The task was to set the biaxial strain in its plane so that GaTe (single layer) had an effective hole mass of 1.512 mₑ, within 0.030 mₑ. Calculations with PBE in ABINIT answered it. Runs were possible only at -0.75, 0, +0.75 and +1.5 %.

A first run at 0 % came out at 1.895 mₑ. The value lay above the target. One run could not tell us which way to move. At +1.5 %, we got 1.509 mₑ. The target was 1.512 mₑ, and this result fell within the tolerance. The search ended. An interpolation between the runs placed exactly 1.512 mₑ at about +1.488 %.